# Share of P replaced by As as a route to a target density in AlIn4SbP4 (I-4)

For AlIn4SbP4 (I-4), the aim is a density of 4.90 g/cm³, within 0.03 g/cm³, and the share of P replaced by As needed for it is sought through calculations with PBEsol in VASP 6.6.1. Runs could be performed at 0, 25, 50, 75 and 100 % and at no other settings.

To begin with, a run at 100 % gives 5.35 g/cm³. With the first run placed at the extreme end of the range and its result too high, the search could only move in one direction. 75 % was therefore tried next, giving 5.21 g/cm³.

The last two runs, joined by a straight line, point to about 20 %. The closest available setting, 25 %, gives 4.89 g/cm³. That result is within the tolerance, and no further runs were needed.

The runs described above are collected in the table below, in the order in which they were carried out.

| share replaced (%) | density (g/cm³) |
|---|---|
| 100 | 5.35 |
| 75 | 5.21 |
| 25 | 4.89 |